At which pressure does MgO (rock salt) reach a density of 3.511 g/cm³, within 0.004 g/cm³? We settle this with rigid-ion Morse calculations done in LAMMPS. The available settings are 0, 1.5, 3 and 4.5 GPa, and any answer must come from this list.

The first run, at 4.5 GPa, gives 3.601 g/cm³. Our current value was too high. Physics helps here: pressure raises the density. That fixes the side of the next setting, 1.5 GPa, and the run there gave 3.542 g/cm³.

The last two runs define a straight line that crosses the target at about −0.1 GPa. At 0 GPa, the closest setting we can use, the result is 3.511 g/cm³. The value is within the tolerance, and we stopped the search at this point, after three runs in total.